### A wanted band gap among crystals of space group P-4m2 that contain arsenic

Question: which of 11 crystals of space group P-4m2 that contain arsenic reaches a band gap of 0.837 eV, within 0.050 eV? I answer it one calculation at a time, with PBE in FLEUR MaX-R8.1. Each candidate with its known mean atomic mass:

```
candidate,mean atomic mass (u)
B2SbAs,54.58
Al3InAs4,61.93
Al2AsP,39.96
InAsN2,54.44
GaInAs2,83.60
Li2Zn2AsP,41.76
Ga2AsP,61.34
In2AsN,79.64
AlInAs2,72.91
In2AsP,83.88
GaAl3As4,56.29
```

Earlier results for crystals of space group P-4m2 that contain arsenic show that those with a higher mean atomic mass mostly have a smaller band gap. I use this to choose candidates.

In2AsP comes first. It gives 0.000 eV. Too low a result was obtained, and the next candidate, Ga2AsP, was picked for its lower mean atomic mass of 61.34 u. Its result is 0.810 eV. That is the crystal sought. I needed two runs to find it.